The task is to find, among 12 crystals that contain indium, one with a minimum direct gap of 0.5 eV to within 0.1 eV. I run PBE in Quantum ESPRESSO 7.5 for one candidate after another. I took the structures from an earlier relaxation with PBEsol.

For every candidate, the mean atomic mass is known in advance and given below.

| candidate | mean atomic mass (u) |
|---|---|
| ScGa2In3N6 (Cm) | 51.1 |
| YSc2InO6 (Cm) | 39.0 |
| Y4InN5 (R-3m) | 54.0 |
| Ga2InN3 (I4/mmm) | 49.4 |
| AlInAs2 (R3m) | 72.9 |
| ScAl2InN4 (P4/mmm) | 33.7 |
| Al2InN3 (Cm) | 35.1 |
| ScGaIn4N6 (C2/m) | 54.8 |
| Al2In4SbP5 (Pm) | 65.8 |
| InOF (Fddd) | 49.9 |
| Zr2InAuO6 (Pmm2) | 59.0 |
| VInC2 (P6_3mc) | 47.4 |

In earlier results for crystals that contain indium, the minimum direct gap mostly went down when the mean atomic mass went up. This guides the search.

The first candidate is ScGa2In3N6, with a minimum direct gap of 0.9 eV. Above the target. A crystal with a higher mean atomic mass comes next, ScGaIn4N6 with 54.8 u, giving 0.5 eV. The result lies within the tolerance, so this crystal is the one sought.